This search looks for the strain along [100] under uniaxial stress that gives Ba2BiSbS6 (C2/m) a mean nearest-neighbour distance of 2.706 Å, with a tolerance of 0.001 Å. All runs use SevenNet-0 in SevenNet. Runs are available only at 0, +1.5, +3 and +4.5 %.

Starting at +1.5 % gives a value of 2.697 Å. It is known that stretching a crystal usually moves its atoms apart. The value so far being too low, +4.5 % was chosen next and gave 2.706 Å. This meets the target of 2.706 Å within the tolerance, and the search stops after two runs.